## Searching crystals of space group P-1 for a chosen band gap

We look for a crystal among 8 crystals of space group P-1 whose band gap is 1.16 eV, within 0.05 eV. The band gap is calculated with LDA, using CP2K, for one candidate after the other. The crystal structures were relaxed beforehand with PBE, a different method from the one used for these calculations. We already have the mean atomic mass for all candidates, as listed below.

```
candidate      mean atomic mass (u)
NaZnP2HO7                      21.9
Mn4Al11                        34.4
Sc8Al2GaInN12                  31.9
Sc8AlInN10                     32.1
MnAlO3                         26.0
YScN2                          40.5
Sc8AlGaN10                     29.8
CaV4CuO12                      27.7
```

Among crystals of space group P-1, earlier results suggest that the band gap is mostly smaller when the mean atomic mass is higher. The search makes use of this trend. We begin with CaV4CuO12. Its band gap comes out as 0.00 eV. The value falls short of the target, so we go to a lower mean atomic mass. For NaZnP2HO7 (mean atomic mass 21.9 u), the result is 4.22 eV. From a linear estimate, a mean atomic mass of about 26.1 u should hit the target. Of the remaining crystals, MnAlO3 is closest at 26.0 u, and its result is 1.16 eV. This result meets the tolerance, so this crystal is the one we wanted.